There are 11 crystals that contain selenium to choose from, and the target is a minimum direct gap of 1.67 eV, within 0.05 eV. Each candidate gets its own HSEsol calculation in VASP 6.6.1. The atoms sit where a prior relaxation with PBE+D3(BJ) placed them. For every candidate, the mean atomic mass is known in advance, as follows.

<table>
<tr><th>candidate</th><th>structure</th><th>mean atomic mass (u)</th></tr>
<tr><td>WMoSe2S2</td><td>P3m1</td><td>84</td></tr>
<tr><td>Bi2Se3</td><td>Pnma</td><td>131</td></tr>
<tr><td>BiSbTeSe2</td><td>R3m</td><td>123</td></tr>
<tr><td>GaSe</td><td>P-6m2</td><td>74</td></tr>
<tr><td>SnSeS</td><td>C2/m</td><td>77</td></tr>
<tr><td>MoTeSe</td><td>P6_3mc</td><td>101</td></tr>
<tr><td>W2TeSe3</td><td>Pmm2</td><td>122</td></tr>
<tr><td>BiSbTeSe2</td><td>C2/m</td><td>123</td></tr>
<tr><td>GaSe</td><td>P6_3/mmc</td><td>74</td></tr>
<tr><td>ZrSeS</td><td>C2/m</td><td>67</td></tr>
<tr><td>SiSeS</td><td>P3m1</td><td>46</td></tr>
</table>

Guided by earlier results for crystals that contain selenium, the search relies on the finding that those with a higher mean atomic mass mostly show a smaller minimum direct gap.

To begin, SiSeS is calculated. Its minimum direct gap is 2.22 eV.

Since the value is above the target, SnSeS follows, its mean atomic mass of 77 u being higher. It returns 1.66 eV.

This is the crystal the search was looking for, found after two runs.